The task is to set the biaxial strain in the (0001) plane so that the in-plane stress of WN (P6_3/mmc) is 9.9 GPa, give or take 2.0 GPa. We use PBE calculations in Quantum ESPRESSO. Only the following settings are possible for the runs: -3, -1.5, +1.5 and +3 %.

The first result, at +3 %, is 19.7 GPa.

The value so far is too high. We know that more stretching needs more tensile stress. So the next run used +1.5 %. It gave 10.7 GPa. So the target of 9.9 GPa is met within the tolerance. It took two runs.